We calculate the volume per atom of Rb2CaH4 (I4/mmm) with PET-MAD-S 1.6 in UPET 0.3.1 at several values of the biaxial strain in the (110) plane until it equals 21.214 Å³ within 0.050 Å³. Runs can be made at -3, -2, -1 and 0 % only.

At -1 %: 20.857 Å³.

Value too low. Since stretching a crystal usually gives it more volume, next: 0 %, giving 21.183 Å³. This is within the tolerance of the target, so the search ends.